# Search among films that contain europium for a target surface energy

Which of 8 films that contain europium has a surface energy of 0.52 J/m², within 0.04 J/m²? Candidates are calculated one at a time with PBEsol in the unnamed plane-wave code. The table below gives the mean nearest-neighbour distance of each candidate. All values come from earlier calculations.

\begin{tabular}{lrrr}
\hline
candidate & crystal structure & film & mean nearest-neighbour distance (Å) \\
\hline
EuFe2As2(101) & I4/mmm & 11.0 Å & 2.415 \\
EuMnCoAs2(100) & I-4m2 & 7.9 Å & 2.417 \\
EuB6(110) & Pm-3m & 8.8 Å & 1.847 \\
EuZn2P2(11-20) & P-3m1 & 6.0 Å & 2.474 \\
EuAl2GaAs(11-20) & P3m1 & 6.3 Å & 2.639 \\
EuCd2As2(0001) & P-3m1 & 21.3 Å & 2.747 \\
EuIn2Bi2(10-10) & P-3m1 & 13.9 Å & 3.071 \\
EuO(110) & rock salt & 8.8 Å & 2.379 \\
\hline
\end{tabular}

Earlier results are available for films that contain europium. They show that the surface energy mostly falls as the mean nearest-neighbour distance rises, so a larger mean nearest-neighbour distance points to a lower surface energy. This guides the selection.

1. The search starts with EuB6(110), which gives 3.15 J/m².
2. The value lies above the target. The next choice is EuIn2Bi2(10-10), with a larger mean nearest-neighbour distance of 3.071 Å. It gives 0.55 J/m².

This crystal meets the target within the tolerance. The search is complete.